**Finding the biaxial strain in the (010) plane that gives ZrHfTi2N4 (Pmmm) a chosen volume per atom**

This example asks at which biaxial strain in the (010) plane the volume per atom of ZrHfTi2N4 (Pmmm) equals 10.855 Å³, to within 0.030 Å³. We answer it by calculations in SIESTA with PBEsol. Calculations are available only at the following settings: -0.8, 0, +0.8 and +1.6 %.

We start at 0 % and obtain 10.654 Å³. The value so far is too low. Since stretching a crystal usually gives it more volume, the next setting should lie on the side this indicates, so we try +1.6 %. It gives 10.940 Å³. A linear estimate from the last two runs puts the target at about +1.12 %. The nearest setting we can use is +0.8 %, and it gives 10.796 Å³. The results for +0.8 % and +1.6 % enclose the target of 10.855 Å³. These two settings are neighbours, so there is nothing in between to try, and neither result lies within the tolerance. The closest result is the one for +0.8 %, namely 10.796 Å³. On a straight line between the two, the target corresponds to roughly +1.13 %.